We sought the strain along [110] under uniaxial stress at which the transverse strain of AlGa4Co5 (P4/mmm) reaches 0.285 %, within 0.050 %, using PET-OMat-S calculations in UPET. Only the settings -1.5, -0.75, +0.75 and +1.5 % can be computed.

At +1.5 %, the first calculation gave -0.438 %. So far the result is too low. It is known that a crystal that is stretched in one direction usually shrinks across it. The search therefore moves to +0.75 %. There the value is -0.230 %.

The last run approached the target but did not reach it. The next run, further along at -1.5 %, yielded 0.552 %. From the last two runs, a linear estimate puts the target at about -0.73 %. The run at the nearest setting, -0.75 %, yielded 0.258 %. With 0.258 % at -0.75 %, the target was reached.